We look for the strain along [100] under uniaxial stress that brings the transverse strain of ZrSi2O6 (C2) to −0.47 % (tolerance 0.07 %), calculating with RPBE in SIESTA 5.4.2. The calculations can be run at -2, -1, +1 and +2 % and at no other settings.

A first run at +2 % yields −0.67 %. The current result is too low, and a crystal that is stretched in one direction usually shrinks across it. The search therefore moves to −1 % and obtains 0.31 %. A straight line through the last two runs reaches the target at about +1.4 %. The nearest available setting is +1 %, which gives −0.31 %. No setting reaches the target. +1 % and +2 % are neighbouring settings whose results bracket −0.47 %, but neither lies within the tolerance. The closer one is +1 %, with −0.31 %. A straight line between the two results reaches the target at about +1.4 %.